To find the pressure that gives Sr3BiAs (Pm-3m) a volume per atom of 37.94 Å³ (within 0.30 Å³), I ran a series of r2SCAN+SOC calculations in the unnamed plane-wave code. Only the following settings can be run: 0, 1.5, 3 and 4.5 GPa.

The first calculation is at 3 GPa and yields 36.99 Å³. The value so far is too low. Since pressure lowers the volume per atom, the next setting to try is 0 GPa, which gives 40.25 Å³.

From a straight line through the two most recent results, the target should be at about 2.1 GPa. The run at 1.5 GPa, as close as possible to that, gives 38.46 Å³. No setting hits the target. The target of 37.94 Å³ lies between the results for 1.5 GPa and 3 GPa, which are neighbouring settings, but neither result is within tolerance. The closest is 1.5 GPa, with 38.46 Å³. A straight line between the two results reaches the target at about 2.0 GPa.